**Finding a crystal with a chosen volume per atom among crystals that contain hydrogen**

The aim is to find, among 10 crystals that contain hydrogen, one with a volume per atom of 13.47 Å³ within 0.50 Å³. Candidates are calculated one at a time with PBE in VASP.

For all candidates the mean atomic mass is known in advance, as listed here.

| candidate | structure | mean atomic mass (u) |
|---|---|---|
| Li2H5 | R-3m | 2.70 |
| CdH2 | Cmmm | 38.14 |
| MoH3 | P6_322 | 24.74 |
| AlH3 | Pnnm | 7.50 |
| SiH8N2F6 | Fm-3m | 10.48 |
| Ga2H | P6/mmm | 46.82 |
| BaH2 | P3m1 | 46.45 |
| MgH2 | I4_1/amd | 8.77 |
| Rh16H | P-6m2 | 96.92 |
| Cu3H | Fm-3m | 47.91 |

Previous calculations on crystals that contain hydrogen show a tendency for the volume per atom to be larger when the mean atomic mass is higher, and this informs the selection. The first candidate is MgH2, whose volume per atom comes out as 11.43 Å³. The value lies below the target. The next candidate has a higher mean atomic mass: MoH3, at 24.74 u, which gives 6.85 Å³. The result for MoH3 does not follow the rule of thumb and lies further from the target. Factors other than the mean atomic mass must matter, so the search is continued. As the value is below the target, Cu3H is tried next, having a higher mean atomic mass (47.91 u). It yields 10.87 Å³. The result falls short of the target, so the search turns to a higher mean atomic mass. With Rh16H, whose mean atomic mass is 96.92 u, the value is 13.51 Å³. This crystal fulfils the requirement. No further candidates are examined.